Choosing a crystal with a set density of states near the Fermi level from a group of crystals of space group Fd-3m that contain aluminium

This search looked for a crystal among 8 crystals of space group Fd-3m that contain aluminium with a density of states near the Fermi level of 0.36 states/eV per atom, within 0.01 states/eV per atom. The density of states near the Fermi level was computed one candidate at a time, with PBEsol in VASP.

Before the search, the volume per atom of each candidate was collected from earlier calculations:

```
candidate	volume per atom (Å³)
ZnAl	15.918
AlAg	16.683
ScAl	18.962
AlCu	13.432
AlAu	16.798
LiAl	15.850
AlIn	21.570
MgAl	19.047
```

Since earlier results for crystals of space group Fd-3m that contain aluminium mostly paired a larger volume per atom with a higher density of states near the Fermi level, this was used to decide which candidate to try.

The first candidate was AlAu, with a calculated density of states near the Fermi level of 0.53 states/eV per atom. The value was too high. The next candidate therefore had a smaller volume per atom: LiAl, with 15.850 Å³, which gave 0.18 states/eV per atom. The last two results, joined by a straight line, pointed to a volume per atom of about 16.338 Å³. The next candidate was therefore AlAg, with 16.683 Å³, and it gave 0.46 states/eV per atom. A linear estimate based on the last two results gave a volume per atom of about 16.386 Å³. The closest remaining candidate, ZnAl at 15.918 Å³, gave 0.35 states/eV per atom. The result for ZnAl was 0.35 states/eV per atom, which met the target of 0.36 states/eV per atom. The search took four runs.